Which of the crystals that contain gallium has the mean nearest-neighbour distance we want?

Which of these 9 crystals that contain gallium has a mean nearest-neighbour distance of 2.18 Å, within 0.02 Å? We calculate the mean nearest-neighbour distance for one candidate at a time, using PET-OMat-S in UPET.

The mean atomic mass is already known for every candidate. Here it is:

| candidate | mean atomic mass (u) |
|---|---|
| Ga3In3As5N (Pm) | 79 |
| GaCo4AuS8 (F-43m) | 54 |
| GaB3P4 (P-43m) | 28 |
| Lu3Mn3Ga2Si (P-6) | 95 |
| Ga2AuBi3 (P6/mmm) | 161 |
| AlGa2As2N (Pm) | 55 |
| GaInBiAs (Pmm2) | 117 |
| Ga3AlAs4 (Cm) | 67 |
| Y2GaN3 (I4/mmm) | 48 |

Here is a helpful pattern from earlier results: among crystals that contain gallium, the mean atomic mass and the mean nearest-neighbour distance mostly rise together. So we let the mean atomic mass guide our choice.

For GaInBiAs, the first one we try, the mean nearest-neighbour distance is 2.66 Å. The value is above the target. We move to a lower mean atomic mass and pick GaCo4AuS8, with 54 u, which gives 2.27 Å. The linear estimate from the last two results is a mean atomic mass of about 39 u. Among those left, Y2GaN3 is nearest at 48 u, and its result is 2.20 Å. So this is the crystal we were looking for, and the search stops here after three runs.